There are 10 crystals of three elements to choose from, and the one wanted has a mean nearest-neighbour distance of 2.59 Å, to within 0.03 Å. Its mean nearest-neighbour distance is found by calculations with PBE in VASP, done for one candidate after another. Before the search starts, the mean atomic mass of each candidate is known. The values are given below.

| candidate | mean atomic mass (u) |
|---|---|
| Pd8SbI (P-4) | 110 |
| Na6CdCl8 (Fm-3m) | 36 |
| In8AsN7 (Cm) | 68 |
| Fe2CoPt (P2/m) | 91 |
| Rb2NiF6 (Fm-3m) | 38 |
| Ta6GaSn (P-6m2) | 159 |
| Cd2TeS (P4/mmm) | 96 |
| FeNiB (Fmmm) | 42 |
| HfTi3O8 (Pmm2) | 38 |
| Ni2SeS (P-3m1) | 57 |

Earlier results for crystals of three elements show that those with a higher mean atomic mass mostly also have a larger mean nearest-neighbour distance. This was used to guide the choice of candidates.

1. Starting with HfTi3O8, the mean nearest-neighbour distance comes out as 1.90 Å.
2. The value is too low. The next choice is therefore Pd8SbI, which has a higher mean atomic mass of 110 u, and its result is 2.61 Å.

This result is close enough to the target of 2.59 Å, so the search ends with this crystal after two runs.